To find the share of Zn replaced by Cd that brings the density of Mg2Zn3O5 (Imm2) to 5.2 g/cm³ (within 0.1 g/cm³), a series of SevenNet-0 calculations was run in SevenNet 0.13.0. Only the following settings can be checked: 0, 33.3, 66.7 and 100 %.

The first run, at 33.3 %, gives 4.7 g/cm³. That is too low, and one run does not show which way to go. A second run at 0 % gives 4.4 g/cm³. Drawing a straight line through the last two results puts the target near 89 %. At 100 %, the nearest setting available, the result is 5.2 g/cm³. That is within tolerance of the target, so the search stops here.